Calculations with PET-MAD-S 1.6 in UPET are run on one candidate at a time to find which of 11 films that contain thorium has a surface energy of 1.1 J/m², within 0.1 J/m². Earlier calculations supply the mean nearest-neighbour distance for the candidates, tabulated here.

```
candidate       crystal structure    film  mean nearest-neighbour distance (Å)
ThAg2(11-20)               P6/mmm   9.6 Å                                2.933
ThCu2(11-20)               P6/mmm  10.8 Å                                2.648
ThReB4(010)                  Cmmm   4.8 Å                                2.023
Th2Ag(101)                 I4/mcm  11.3 Å                                3.071
ThSb2(100)                 P4/nmm  10.9 Å                                3.122
ThNa2F6(10-10)              P-62m  20.7 Å                                2.253
ThRh2Si2(100)              I4/mmm   4.1 Å                                2.406
ThCu2Si2(100)              I4/mmm   4.1 Å                                2.495
ThCd2(11-20)               P6/mmm  12.6 Å                                3.056
Th2Ga(101)                 I4/mcm   9.1 Å                                3.034
ThRu2B2(001)                 Fddd   7.5 Å                                2.184
```

Earlier results for films that contain thorium show that those with a larger mean nearest-neighbour distance mostly have a lower surface energy, which guides the choice. A first calculation, for ThAg2(11-20), gives 1.3 J/m². Too high, so the search moves to a larger mean nearest-neighbour distance and takes ThCd2(11-20), with 3.056 Å. The result is 1.1 J/m². That matches the target of 1.1 J/m² within the tolerance, so this is the crystal looked for, found after two runs.